## Searching crystals that contain oxygen for a given volume per atom

Question: which of 13 crystals that contain oxygen has a volume per atom of 10.0 Å³, within 0.2 Å³? We calculate the volume per atom with PBE+U in VASP, one candidate at a time.

The mean atomic mass of every candidate is already known:

| candidate | structure | mean atomic mass (u) |
|---|---|---|
| NaCr2O4 | Pnma | 27.3 |
| MnSO4 | Cmcm | 25.2 |
| Ca2NiO3F | P4/nmm | 29.4 |
| Rb4MnO4 | P-1 | 51.2 |
| Mn2Ru2O7 | Fd-3m | 38.5 |
| Sr3VMnO7 | Amm2 | 40.1 |
| BaCo2Ge2O7 | Cmcm | 42.7 |
| Li4V5O12 | P-3 | 22.6 |
| Cs2Zn4Co2O7 | P4_2/mnm | 50.5 |
| Rb2V4O7 | P-31m | 37.4 |
| Mg2VP2O9 | I4cm | 21.8 |
| CrCo3Ge2O8 | Imma | 35.9 |
| Gd2CuGe2O8 | Cm | 50.1 |

Earlier results on crystals that contain oxygen link the two properties. Where the mean atomic mass is higher, the volume per atom is mostly larger as well, and this guides which candidate to try.

The first run, for Ca2NiO3F, gives 12.4 Å³. The result is above the target, so we move to a lower mean atomic mass. Li4V5O12 has 22.6 u and gives 10.1 Å³. This is the crystal that was sought, with a value matching 10.0 Å³.